Can one of 10 crystals of three elements reach a volume per atom of 13.23 Å³? A match within 0.50 Å³ counts. We test candidates one after another with PET-MAD-S 1.6, run in UPET 0.3.1.

The mean atomic mass of every candidate is already known. The table lists it.

```
candidate  structure  mean atomic mass (u)
InWO4           Cmmm                    60
BaCdF4        P4/mmm                    54
Sc3InO6           Cm                    35
TaAsO5          Pnma                    48
LiPt2Sn      Heusler                   129
Ge3SnPb4         R3m                   146
LaScO3          R-3c                    46
LiGaPd2      Heusler                    72
BaSrAu10      P6/mmm                   183
Si2GeSn       P2_1/m                    62
```

The choice follows a trend seen in earlier results for crystals of three elements. In these crystals, the volume per atom mostly rises with the mean atomic mass. A higher mean atomic mass usually means a larger volume per atom. BaCdF4 comes first. It gives 16.14 Å³. That is too high. So the next crystal should have a lower mean atomic mass. We pick Sc3InO6, with 35 u. It gives 12.32 Å³. A straight line through the last two results puts the target at a mean atomic mass of about 40 u. Of the crystals left, LaScO3 comes closest, at 46 u. It gives 13.23 Å³. That matches the target of 13.23 Å³. The search ends here, after three runs.